I searched 10 crystals that contain sodium for a minimum direct gap of 1.886 eV within 0.100 eV. The minimum direct gap of each candidate was computed individually with LDA in GPAW. The crystal structures were relaxed beforehand with a different method, PBE.

The mean atomic mass of each candidate is already known and is listed below.

| candidate | structure | mean atomic mass (u) |
|---|---|---|
| Na2Te | antifluorite | 57.9 |
| Na3YMgSe4 | P-43m | 55.3 |
| Na2WO4 | spinel | 42.0 |
| NaSnBr2Cl | P4/mmm | 67.4 |
| NaInF4 | R-3m | 35.6 |
| Cs3Na2Cl5 | P4/mmm | 62.2 |
| NaSnIBr2 | P4/mmm | 85.7 |
| BaNaTiBiO6 | F-43m | 51.3 |
| Na2AgBi3S6 | C2/m | 81.1 |
| NaLaMgMoO6 | F-43m | 37.8 |

In earlier results for crystals that contain sodium, those with a higher mean atomic mass mostly had a smaller minimum direct gap. I relied on this when choosing the next candidate.

I began with NaSnBr2Cl, which gave 0.409 eV. To bring the value up, I chose BaNaTiBiO6, whose mean atomic mass is lower at 51.3 u. Its result was 0.550 eV. This is too low, so I turned to a crystal with a lower mean atomic mass: NaLaMgMoO6, whose mean atomic mass is 37.8 u. It gave 1.848 eV. Its value matches the target of 1.886 eV within the tolerance, so this is the crystal I was looking for.